This search asks which biaxial strain in the (0001) plane gives SiC (P6_3mc) a minimum direct gap of 3.69 eV, with a tolerance of 0.01 eV. The answer comes from a series of calculations with r2SCAN in VASP. Only -2.4, -1.6, -0.8 and 0 % are available as settings for the runs, and any answer must be chosen from among them.

The first run is made at 0 % and gives a value of 3.79 eV. Since the first run sat at the edge of the available settings and its value was too high, all remaining candidates lie on one side. Of these, -0.8 % comes next, and it gives 3.77 eV. That step helped, though not enough. Going further, to -1.6 %, we get 3.73 eV. From a linear estimate based on the latest two runs, the target should be reached at about -2.40 %. We choose -2.4 % as the nearest setting and obtain 3.69 eV. The result lies within the tolerance, which means the search is finished. Reaching 3.69 eV took four runs.